The target is a mean nearest-neighbour distance of 3.1066 Å for LaYGeI2 (single layer), within 0.0020 Å, and the setting to be found is the biaxial strain in its plane. All runs use PBE in VASP 6.6.1. Calculations can be run only at the following settings: -1.5, -0.75, 0, +0.75 and +1.5 %.

Starting at -1.5 %, the calculation gives 3.0715 Å.

The value so far is too low. Since stretching a crystal usually moves its atoms apart, the next run moves to 0 %, which gives 3.0888 Å.

A straight line through the last two runs reaches the target at about +1.54 %. The nearest available setting is +1.5 %, which gives 3.1069 Å.

With this result inside the tolerance, the search for 3.1066 Å is complete after three runs.